The biaxial strain in its plane is sought at which GaCuBr4 (single layer) has an ionisation energy of 6.322 eV (tolerance 0.009 eV). Runs are done with HSE06 in VASP. The crystal structures were relaxed with PBEsol beforehand. No settings other than 0, +1, +2 and +4 % can be run.

Run 1 at 0 %: 6.143 eV. With +2 %, the next run gives 6.240 eV. This follows from the first run, which used the outermost setting and returned a value that was too low, so only one side of the range was left to search. Fitting a straight line to the last two results puts the target near +3.7 %. A run at +4 %, the nearest available setting, yields 6.328 eV. The search ends here, since the result is close enough to the target. Total: three runs.

The table below lists all runs described above, in the order in which they were made.

```
strain (%),ionisation energy (eV)
0,6.143
2,6.240
4,6.328
```